We want the biaxial strain in its plane that brings the minimum direct gap of NaBiCl4 (single layer) to 3.01 eV, allowing 0.01 eV either way. Calculations with PBEsol in VASP settle this. The workflow supports runs at 0, +1, +2 and +4 % and at no other settings.

We start at +4 %, which gives 2.82 eV. A first run at the outermost setting gave a value that was too low. The only way to go from there is toward the other end, so we tried +2 % next and got 2.90 eV.

Drawing a straight line through the last two results puts the target at about -0.7 %. We run at 0 %, the closest setting available, and get 3.00 eV. That is within the tolerance, so the search stops here.